We search 13 crystals of space group P6/mmm for one with a Debye temperature of 370.17 K to within 10.00 K. Candidates are calculated one after another using MACE-MPA-0 in MACE 0.3.16. For all candidates, the mean atomic mass is known in advance, as given in the following table.

| candidate | mean atomic mass (u) |
|---|---|
| KMg9Co2 | 31 |
| RhPb | 155 |
| MgB2 | 15 |
| WO3 | 58 |
| MnIrGe2 | 98 |
| ScZn5 | 62 |
| ScPt5 | 170 |
| KGa9Co2 | 65 |
| LaAl3Pd2 | 72 |
| CoAgRu2 | 92 |
| WB2 | 68 |
| CdCo6Ge6 | 69 |
| ZrFe6Si6 | 46 |

Earlier results for crystals of space group P6/mmm show a tendency for the Debye temperature to be lower when the mean atomic mass is higher. This is used to guide the selection.

We start with MnIrGe2, which gives 341.97 K. With the result below the target, we continue with CoAgRu2, whose mean atomic mass is lower at 92 u. It gives 299.12 K. The calculation for CoAgRu2 does not follow the rule of thumb, since the result moves away from the target. Other factors besides the mean atomic mass matter, so we continue. With the result below the target, we continue with LaAl3Pd2, whose mean atomic mass is lower at 72 u. It gives 339.34 K. From the last two results, a linear estimate suggests a mean atomic mass of about 57 u. We therefore calculate WO3, whose mean atomic mass of 58 u is the closest left, and obtain 526.76 K. A linear estimate from the last two results places the target near a mean atomic mass of 70 u. The closest remaining candidate is CdCo6Ge6 (69 u), which yields 366.52 K. No further crystals need to be examined, since this one meets the target within the tolerance.